# Searching crystals of two elements for a chosen maximum zone-centre phonon frequency without LO shift

We look for a crystal among 9 crystals of two elements with a maximum zone-centre phonon frequency without LO shift of 197 cm⁻¹. A deviation of up to 10 cm⁻¹ is accepted. Each candidate is calculated separately with VASP at the MS2 level. We list the mean atomic mass of each candidate, which is already known.

```
candidate     structure  mean atomic mass (u)
Mg2Ge      antifluorite                    40
InN            wurtzite                    64
GaAs          rock salt                    72
TiAl             P4/mmm                    37
TaP           rock salt                   106
WAs2             I4/mmm                   111
VC            rock salt                    31
GeSn        zinc blende                    96
ScN           rock salt                    29
```

In earlier results for crystals of two elements, candidates whose mean atomic mass is higher mostly have a maximum zone-centre phonon frequency without LO shift that is lower. We rely on this when choosing.

The search begins with ScN, which gives 339 cm⁻¹. Too high. We move to a higher mean atomic mass and try InN (64 u). The result is 563 cm⁻¹. Against expectation, InN lands further from the target. Other factors besides the mean atomic mass play a role. Since the value is too high, we look for a higher mean atomic mass. WAs2 has 111 u. It gives 202 cm⁻¹. The result is close enough to the target. So this crystal is the one we wanted.